The aim here is to find the biaxial strain in the (010) plane at which Na2H3CO4F (P2_1/m) attains a strain normal to the plane of −0.904 %, to within 0.100 %. The answer comes from calculations with r2SCAN, run in VASP 6.6.1. Within this study, a crystal can be computed at -2, -1, +1 and +2 % only.

A first calculation at −2 % yields 1.214 %. It is well established that a crystal that is stretched in a plane usually gets thinner across it. As the current result was too high, the setting −1 % was the sensible next choice, and it returned 0.688 %.

A straight line through the previous two results meets the target at approximately +2.0 %. Running at the nearest available setting, +2 %, gives −0.876 %. This meets the target within the tolerance, and three runs were needed in all.